# Searching crystals that contain gold for a wanted mean nearest-neighbour distance

Here we ask which of 14 crystals that contain gold comes within 0.01 Å of a mean nearest-neighbour distance of 2.77 Å. Calculations with MS2 in GPAW are run for one candidate after another. For every candidate, the mean atomic mass is known in advance and listed below.

| candidate | structure | mean atomic mass (u) |
|---|---|---|
| LiMg2Au | Heusler | 63.1 |
| AuGe2 | fluorite | 114.1 |
| ScAuSi | half-Heusler | 90.0 |
| KAuSe | Cmcm | 105.0 |
| MgAu | CsCl type | 110.6 |
| TaAu | P4/mmm | 189.0 |
| TiAu | CsCl type | 122.4 |
| Au3Rh | Cu3Au type | 173.5 |
| TiGaAu | half-Heusler | 104.9 |
| RbAuSe | Cmcm | 120.5 |
| HfAu2Sn | Heusler | 172.8 |
| AuCl | rock salt | 116.2 |
| MnAu2Sn | Heusler | 141.9 |
| YMgAuPb | F-43m | 129.3 |

When choosing among crystals that contain gold, it helps that a higher mean atomic mass has mostly gone with a larger mean nearest-neighbour distance in earlier results for such crystals. We let this guide the search.

Starting with ScAuSi, we find a mean nearest-neighbour distance of 2.66 Å. Too low. The next candidate should have a higher mean atomic mass, so we pick TiAu, with 122.4 u, and get 2.81 Å. A straight line through the last two results puts the target at a mean atomic mass of about 113.8 u. Of the candidates left, AuGe2 comes nearest (114.1 u), and it gives 2.68 Å. Joining the last two results with a straight line points to a mean atomic mass of about 119.8 u. Among the remaining crystals, RbAuSe is closest with 120.5 u. It yields 2.79 Å. The result is above the target. We therefore move to a lower mean atomic mass and try AuCl (116.2 u), which gives 2.77 Å. This crystal matches the target of 2.77 Å, so the search ends after five runs.